The task was to find the biaxial strain in the (110) plane at which the mean nearest-neighbour distance of Ba2LuCu3O6 (P4/mmm) reached 2.0561 Å, within 0.0003 Å. This was answered with calculations using PBEsol in the unnamed code. Only the settings -2, -1, 0, +1 and +2 % were accessible to the calculations.

The first run, at 0 %, gave 2.0555 Å. Because stretching a crystal usually moves its atoms apart, a value that was too low pointed towards +2 %. The run at +2 % gave 2.0587 Å.

The target lay between the results at 0 % and +2 %, so the next run was made at +1 %, between the two. It gave 2.0570 Å. The target of 2.0561 Å lay between the results for 0 % and +1 %, but neither came within the tolerance. The closest was 0 %, with 2.0555 Å. A straight line between the two results reached the target at about +0.4 %.

All runs made so far are collected in the following table in the order they were carried out.

| strain (%) | mean nearest-neighbour distance (Å) |
|---|---|
| 0 | 2.0555 |
| 2 | 2.0587 |
| 1 | 2.0570 |